Which of 9 crystals of four elements has a bulk modulus of 42 GPa, within 6 GPa? To answer this, I calculated the bulk modulus of one candidate after another with PET-OMAD-S in UPET.

From earlier calculations, I have the following values of mean nearest-neighbour distance for the candidates.

| candidate | structure | mean nearest-neighbour distance (Å) |
|---|---|---|
| Zr3WSi5Ge3 | P2 | 2.640 |
| ScAl4GaN6 | P3m1 | 1.914 |
| Si4GePbN8 | R3m | 1.886 |
| Y2ScAlN4 | P2/m | 2.243 |
| K2AlInTe4 | I-42m | 2.904 |
| Mg6Te3Se2S | Cm | 2.591 |
| AlGaIn2As4 | P3m1 | 2.505 |
| Al2InBi2As | Cm | 2.599 |
| Ga8SbP5N2 | R3m | 2.217 |

Among crystals of four elements, a larger mean nearest-neighbour distance has mostly gone with a lower bulk modulus in earlier results, and I chose candidates accordingly.

The first candidate is AlGaIn2As4, whose bulk modulus comes out as 59 GPa.

The value is above the target. Moving to a larger mean nearest-neighbour distance, I calculated Mg6Te3Se2S, whose mean nearest-neighbour distance is 2.591 Å, and found 40 GPa.

That is within the tolerance of the target, and I stopped the search at this crystal.